# Finding the biaxial strain in the (100) plane that gives TiO2 (Pnma) its target minimum direct gap

For TiO2 (Pnma), we are looking for the biaxial strain in the (100) plane that gives a minimum direct gap of 5.399 eV within 0.006 eV. Each run is a DD-RSH-CAM calculation in VASP. Before these calculations, we relaxed all structures with r2SCAN. Runs are only possible at -1.2, 0, +1.2 and +2.4 %.

First up is the run at 0 %, which gives 5.379 eV. Too low so far. To see which way the value moves, we ran a second point at +1.2 % and got 5.345 eV. The linear estimate from the two most recent runs is about −0.7 %, so we went to the nearest available setting, −1.2 %. That gives 5.402 eV. That result falls inside the tolerance, which completes the search.

Below is the complete list of runs, kept in the order they were made.

```json
[
  {"strain (%)": 0, "minimum direct gap (eV)": 5.379},
  {"strain (%)": 1.2, "minimum direct gap (eV)": 5.345},
  {"strain (%)": -1.2, "minimum direct gap (eV)": 5.402}
]
```